### Finding the biaxial strain in the (001) plane that gives Mg2ZnO3 (I4/mmm) a set elastic constant C33

Goal: an elastic constant C33 of 302.1 GPa ± 1.0 GPa for Mg2ZnO3 (I4/mmm), by varying the biaxial strain in the (001) plane. Calculations: PBEsol, Quantum ESPRESSO. The calculations can be run at 0, +0.75, +1.5 and +2.25 % and at no other setting.

Start at 0 %, which gives 283.2 GPa.
With the extreme setting the value is too low, which leaves settings on one side only. +0.75 % comes next and gives 293.2 GPa.
A linear estimate puts the target at about +1.42 %, so +1.5 % is next and gives 302.7 GPa.
The result is close enough to 302.1 GPa, so the search is complete after three runs.